Among 11 crystals that contain aluminium, we look for one with a shear modulus of 43 GPa within 1 GPa. The shear modulus is calculated for one candidate at a time with PBE in VASP. The table below gives the formation energy of each candidate. All values come from earlier calculations.

| candidate | formation energy (eV/atom) |
|---|---|
| Al8AsP7 (Cm) | −0.61 |
| AlCoAg (P3m1) | 0.06 |
| AlIn5P6 (P3m1) | −0.28 |
| Al2AsP (P-4m2) | −0.55 |
| AlGaSbN (Pmm2) | −0.13 |
| HfAl2CdO6 (P-3m1) | −2.60 |
| Al3GaSb4 (P-43m) | −0.16 |
| Al6Sb2AsP3 (C2) | −0.39 |
| Al4SbAs2P (P-42m) | −0.40 |
| Al4SbAs3 (Amm2) | −0.38 |
| ScAlIn2N4 (Cm) | −0.64 |

Earlier results are available for crystals that contain aluminium. They show that the shear modulus mostly falls as the formation energy rises, so a higher formation energy points to a lower shear modulus. This guides the selection. The search starts with Al8AsP7, which gives 46 GPa. The result is above the target. A higher formation energy is chosen next: Al4SbAs2P, with −0.40 eV/atom, which gives 38 GPa. A straight line through the last two results puts the target at a formation energy of about −0.53 eV/atom. Of the remaining candidates, Al2AsP comes nearest, with −0.55 eV/atom. It gives 43 GPa. This crystal is the one that was sought. Its value matches the target of 43 GPa within the tolerance.